Setting the in-plane stress of LiCl (rock salt) through the choice of biaxial strain in the (001) plane

Which biaxial strain in the (001) plane gives LiCl (rock salt) an in-plane stress of −1.60 GPa, within 0.10 GPa? Runs with PBE+D4 in CP2K 2026.2 settle it. Calculations are limited to the settings -2, -1, +1 and +2 %.

The run at −1 % comes first and returns −0.73 GPa. The current result is too high. Because more stretching needs more tensile stress, the step goes to −2 %. It gives −1.57 GPa. That meets the target −1.60 GPa within the tolerance. Search complete after two runs.